Of 14 crystals of space group P3m1, I want the one whose maximum zone-centre phonon frequency without LO shift is 878 cm⁻¹, within 30 cm⁻¹. Calculations with PET-OMAD-S in UPET are done for one candidate at a time. The following table gives the known mean atomic mass for every candidate.

| candidate | mean atomic mass (u) |
|---|---|
| Hg2SeS | 128 |
| CuBSe2 | 58 |
| AlGaSbN | 58 |
| Zn3HgTe4 | 113 |
| Zn4SeS3 | 55 |
| ZrSi7C8 | 24 |
| BeCd2Te2Se | 95 |
| YGaBN3 | 35 |
| Si4PbC5 | 38 |
| Y3Ga2InN6 | 50 |
| MgCd5Te3Se3 | 101 |
| Ta2WSi3C6 | 59 |
| ZrNb3Mo2N6 | 54 |
| Ga2SbAs3 | 81 |

For crystals of space group P3m1, those whose mean atomic mass is higher have mostly had a maximum zone-centre phonon frequency without LO shift that is lower, according to earlier results. That guides which candidate comes next.

Starting with MgCd5Te3Se3, the maximum zone-centre phonon frequency without LO shift is 271 cm⁻¹.

Below target. The next choice is YGaBN3, with a lower mean atomic mass of 35 u, giving 1174 cm⁻¹.

Since the value is too high, a higher mean atomic mass is needed. Ta2WSi3C6 has 59 u and gives 811 cm⁻¹.

A straight line through the last two results puts the target at a mean atomic mass of about 55 u. Of those left, Zn4SeS3 comes nearest (55 u). It gives 333 cm⁻¹.

The result for Zn4SeS3 goes against the guide, so mean atomic mass cannot be the only factor. The search continues from here. Since the value is too low, a lower mean atomic mass is needed. Si4PbC5 has 38 u and gives 898 cm⁻¹.

That matches the target of 878 cm⁻¹, and the search stops after five runs.